Finding the biaxial strain in the (010) plane at which AgMo (Cmmm) reaches a target volume per atom

The aim is to find the biaxial strain in the (010) plane at which AgMo (Cmmm) has a volume per atom of 15.794 Å³, to within 0.020 Å³. I use PBEsol in Quantum ESPRESSO. Runs are available at -2.4, -1.2, 0, +1.2 and +2.4 % and at no other settings.

At 0 %, the result is 15.701 Å³. My current result is too low, and stretching a crystal usually gives it more volume. I therefore chose +1.2 % and obtained 15.792 Å³. This run, at +1.2 % with 15.792 Å³, meets the target. I stop here after two runs.